Calculations with LDA in Quantum ESPRESSO determine the thickness of a hydrogen-capped film with (11-20) faces at which the band gap of Si3Ge (P3m1) comes to 2.048 eV, within 0.080 eV. The choice of setting is restricted to 3.8, 5.8, 7.7 and 9.6 Å.

The first run, at 3.8 Å, gives 2.792 eV. Since the first run, at an extreme setting, came out too high, only the settings on one side remain. Setting 7.7 Å follows and gives 1.548 eV. The target lies between the results at 3.8 Å and 7.7 Å, so the next run is at 5.8 Å, between them. It gives 2.020 eV. The target 2.048 eV is met within the tolerance, which ends the search after three runs.

The following table collects each run described, in chronological order.

| thickness (Å) | band gap (eV) |
|---|---|
| 3.8 | 2.792 |
| 7.7 | 1.548 |
| 5.8 | 2.020 |